Locating the biaxial strain in the (001) plane at which CoNi2PdSi8 (Cm) attains a given mean nearest-neighbour distance

We seek the biaxial strain in the (001) plane at which the mean nearest-neighbour distance of CoNi2PdSi8 (Cm) equals 2.3226 Å to within 0.0010 Å. The calculations use r2SCAN as implemented in VASP. Runs are limited to -1.6, -0.8, 0, +0.8 and +1.6 %, and no intermediate settings are available.

The first run, at 0 %, gives 2.3172 Å. Physically, stretching a crystal usually moves its atoms apart. As the value so far is too low, the next run was made with +1.6 %, which yields 2.3281 Å. A straight line through the last two runs reaches the target at about +0.79 %. The nearest available setting is +0.8 %, which gives 2.3223 Å. The deviation from the target is now within the tolerance. In all, three runs were made.